A wanted change in volume per atom within a set of sulfur-doped crystals

Which of these 8 sulfur-doped crystals has a change in volume per atom of −1.196 %, within 0.200 %? We calculate the change in volume per atom with SevenNet-0+D3(BJ) in SevenNet 0.13.0, one candidate at a time. Earlier calculations provide the distance to the site's neighbours for all candidates, listed here.

\begin{tabular}{lrrr}
\hline
candidate & crystal structure & defect & mean distance to neighbours (Å) \\
\hline
AlIn2N3 & P3m1 & S-doped, cell of 36 atoms & 2.430 \\
Sn3N4 & P31c & S-doped, cell of 28 atoms & 2.520 \\
In3As2P & Pmm2 & S-doped, cell of 24 atoms & 2.618 \\
BiTe & P-3m1 & S-doped, cell of 36 atoms & 2.787 \\
SbSeI & P2\_1/c & S-doped, cell of 36 atoms & 2.548 \\
Si3Ge3N8 & P-6 & S-doped, cell of 28 atoms & 2.211 \\
ZnGeN2 & R3m & S-doped, cell of 28 atoms & 2.320 \\
Bi6TeSe5 & P3m1 & S-doped, cell of 36 atoms & 2.761 \\
\hline
\end{tabular}

We can use what is known about sulfur-doped crystals. In earlier results, those with a larger distance to the site's neighbours mostly had a smaller change in volume per atom, and we choose the next candidate accordingly.

We start with S-doped Bi6TeSe5. Its change in volume per atom is −0.357 %.

Too high. We therefore choose S-doped BiTe, with a larger distance to the site's neighbours of 2.787 Å, and obtain −1.101 %.

This result agrees with −1.196 % within the tolerance, and the search ends with this crystal after two runs.